The pressure at which the minimum direct gap of ZrO2 (fluorite) reaches 3.82 eV, within 0.01 eV, is determined from PBEsol calculations performed with SIESTA 5.4.2. No settings other than 0, 2.5, 5, 7.5 and 10 GPa were available for the calculations.

A value of 3.70 eV results from the initial calculation at 0 GPa. The value from the first run at an extreme setting was found to be too low, which left settings on one side only. 2.5 GPa was taken next and gave 3.73 eV.

The target is estimated at roughly 10.0 GPa by a straight line through the last two points. The calculation is performed at the nearest available setting, 10 GPa, giving 3.82 eV. With this value, the target of 3.82 eV is reached within the tolerance after three runs, and the search was stopped.

Every run is reported in the table below in the order in which it was made.

| pressure (GPa) | minimum direct gap (eV) |
|---|---|
| 0 | 3.70 |
| 2.5 | 3.73 |
| 10 | 3.82 |